## Which of the films that contain gold has the wanted maximum atomic spin moment

Goal: a maximum atomic spin moment of 0.64 μB, to within 0.09 μB. The candidates are 8 films that contain gold. PBEsol calculations in VASP 6.6.1 are run for one at a time. The structures were relaxed beforehand with PBE, a different method. Each candidate has a known density of states near the Fermi level. These values come from earlier calculations and are listed below.

| candidate | crystal structure | film | DOS within 0.2 eV of the Fermi level (states/eV per atom) |
|---|---|---|---|
| Ni2AuIr(110) | Pmmm | 4.3 Å | 1.482 |
| CrAu4(110) | I4/m | 13.8 Å | 0.478 |
| Fe2CuAuBi2(001) | – | 8 Å, Bi at the surface | 1.121 |
| Fe2CuAuSb2(001) | – | 8 Å, Sb at the surface | 1.169 |
| Fe2CuAuP2(001) | – | 8 Å, P at the surface | 1.228 |
| Ni2Au5Pd3(11-20) | – | 7 Å, Ni at the surface | 0.935 |
| Ni2Au(100) | C2/m | 19.6 Å | 1.557 |
| CoAu(110) | P4/mmm | 9.8 Å | 1.478 |

We can use a trend here. Earlier results for films that contain gold show that the maximum atomic spin moment is mostly smaller where the density of states near the Fermi level is higher. This points to the next candidate.

For Fe2CuAuP2(001), the first candidate, the calculation gives 3.06 μB.

The value is above the target. Next is Ni2Au(100), with a higher density of states near the Fermi level of 1.557 states/eV per atom. It gives 0.69 μB.

Close enough. This is the crystal with a result near 0.64 μB, and no more candidates are needed.